Using LAMMPS with rigid-ion Morse, I looked for the pressure at which the maximum zone-centre phonon frequency without LO shift of TiSi2O6 (C222) came to 1131.3 cm⁻¹, allowing a deviation of 3.0 cm⁻¹. The set of settings open to calculation was 0, 2, 4 and 6 GPa, and nothing else.

The starting point was 0 GPa, and the run there gave 1065.4 cm⁻¹.

The result from the first run, made at an end setting, was too low. Because no setting existed past that end, the search could only continue in one direction, and 4 GPa gave 1110.2 cm⁻¹.

A straight line through the last two runs reached the target at about 5.9 GPa. The nearest available setting was 6 GPa, which gave 1131.2 cm⁻¹.

That was within the tolerance of the target, so the search stopped there.